Calculations in VASP 6.6.1 with HSE06 give the band gap of one candidate at a time. The search covers 14 crystals of three elements. The target is 1.42 eV, within 0.20 eV. The geometry was not relaxed here. That step used PBE beforehand. We already have the mean atomic mass for all candidates:

```
candidate  structure  mean atomic mass (u)
HfSi5N8          I-4                 30.78
ZrHfN2         P-6m2                 74.43
MnCdTe2        I-42d                105.64
Y2Hf2O7        Fd-3m                 58.80
SnSiO4          R-3m                 35.13
Zr3HfO8           P1                 48.35
SiGeO4          P6_3                 27.45
YTlS2           R-3m                 89.35
LaFeO3          P3m1                 48.55
GeCO4          F-43m                 24.77
Mg3CdSe4       P-43m                 62.65
Cs2ReCl6       Fm-3m                 73.86
Si2Ge3Sn5         Cm                 86.76
Pb2TeSe         R-3m                155.24
```

We can use a trend here. Earlier results for crystals of three elements show that the band gap is mostly smaller where the mean atomic mass is higher. This points to the next candidate. First up: SiGeO4, with a band gap of 6.11 eV. Above target, so the search turns to a higher mean atomic mass. YTlS2 has 89.35 u and gives 2.13 eV. Next comes a linear estimate: a mean atomic mass of about 100.39 u. That points to MnCdTe2, whose mean atomic mass is 105.64 u. It gives 1.51 eV. That is close enough to 1.42 eV. The search ends after three runs.